**Finding the biaxial strain in the (0001) plane at which ZrMoN2 (P-6m2) reaches a target volume per atom**

The question for ZrMoN2 (P-6m2) is this: at which biaxial strain in the (0001) plane does its volume per atom come to 11.37 Å³, within 0.02 Å³? Calculations with PBEsol in Quantum ESPRESSO 7.5 will tell us. Here the choice is limited: a run can be performed at 0, +1, +2 and +3 %, and at no other setting.

Starting at 0 %, we obtain 10.87 Å³. We know that stretching a crystal usually gives it more volume. With the current value too low, this points us toward +1 %, and the run there gives 11.03 Å³. A straight line through the last two runs reaches the target at about +3.1 %. The nearest available setting is +3 %, which gives 11.36 Å³. This meets the target of 11.37 Å³ within the tolerance, which brings the search to an end.